## Finding the strain along [001] under uniaxial stress that gives ZrO2 (P4_2/nmc) a set band gap

At which strain along [001] under uniaxial stress would the band gap of ZrO2 (P4_2/nmc) come to 4.109 eV, within 0.010 eV? We answered this with PBEsol runs in Quantum ESPRESSO 7.5. Only the settings -2.4, -1.2, 0, +1.2 and +2.4 % were accessible to the calculations.

The first run, at +1.2 %, gave 4.069 eV. The value was below the target, and the direction was not yet known, so we tried 0 % next. This gave 4.003 eV. From a straight line through the last two points, the target lay at about +1.9 %. The run at +2.4 %, the nearest setting, gave 4.104 eV. The value was within the tolerance, which ended the search.